The question for CaMgSi2O6 (C2/c) is at which biaxial strain in the (001) plane its mean nearest-neighbour distance reaches 1.7058 Å, within 0.0007 Å. We answer it with rigid-ion Morse calculations in LAMMPS 22 Jul 2025. For this study, runs are limited to -2, -1, 0, +1 and +2 %, with nothing in between.

We start at 0 % and get 1.7108 Å.

So far the result is too high. We know that stretching a crystal usually moves its atoms apart, so that points to −1 % as the next setting. It gives 1.7060 Å. The search ends here, since this is within the tolerance. Total: two runs.